Which of the crystals of three elements has the wanted volume per atom?

We have 13 crystals of three elements. We look for one with a volume per atom of 21.19 Å³, within 0.80 Å³. Each candidate is calculated separately with PET-MAD-S 1.6, using UPET. For every candidate we already know the mean atomic mass. The table gives it.

```
candidate  structure  mean atomic mass (u)
Zn2SeS        Pmn2_1                    60
Ga5InP6           Cm                    54
ReWO6         P4/mmm                    58
BeAgN         P2_1/c                    44
Sc3AlN4       I4/mmm                    27
TiSO4           Cmmm                    24
Ga3AsN2       Cmc2_1                    52
Sc2ZnSe4      spinel                    67
Cs2PdCl6       Fm-3m                    65
Hg3TeS2         P3m1                   132
TaW2Mo3       P4/mmm                   139
Cd2AsCl         P3m1                    84
ZrTaGe2         Pmmm                   104
```

Earlier results for crystals of three elements show that those with a higher mean atomic mass mostly have a larger volume per atom. We use this to choose the next candidate.

The search begins with Sc2ZnSe4, which gives 23.75 Å³. Too high. We move to a lower mean atomic mass and choose Ga5InP6 (54 u). This gives 21.12 Å³. This crystal meets the target of 21.19 Å³. We stop after two runs.